## Screening crystals that contain sulfur for a given effective hole mass

Question: which of 10 crystals that contain sulfur reaches an effective hole mass of 0.981 mₑ, within 0.030 mₑ? Candidates are taken one by one and calculated with PBE+D3 in SIESTA. For each candidate, the band gap is already available from earlier work. The table lists them.

```
candidate    structure  band gap (eV)
Na3AsS4        P-42_1c          1.222
In2SeS           P-6m2          0.325
Ga2SeS          P6_3mc          1.009
ZnCd5Se4S2        P3m1          0.847
Mg6TeSeS4           R3          2.704
MgCd5Se4S2        P3m1          1.018
Cd3HgSeS3           Pm          0.582
Na6AsPS8           P-4          1.431
Ga8Te3Se3S2         Pm          0.496
MgHgS2             R3m          0.932
```

Among crystals that contain sulfur, a larger band gap has mostly gone with a larger effective hole mass in earlier results. The search uses this to pick candidates. The first candidate is MgCd5Se4S2, with an effective hole mass of 0.348 mₑ. The result is too low. We move to a crystal with a larger band gap, Na6AsPS8 (1.431 eV), which gives 0.991 mₑ. This crystal is the one that was looked for, so the search stops here.